The task is to find the share of Sr replaced by Ba at which Sr (bcc) has a lattice parameter a of 4.6708 Å, to within 0.0100 Å. The calculations use PBEsol in VASP 6.6.1. Only the settings 0, 25, 50, 75 and 100 % are available for runs.

A first run at 25 % returns 4.7324 Å.

Since the value is too high and the direction is unknown, we try 75 %. This gives 4.8294 Å.

Since the last change led away from the target, we try 0 % instead and obtain 4.6713 Å.

This meets the target of 4.6708 Å within the tolerance, and the search stops.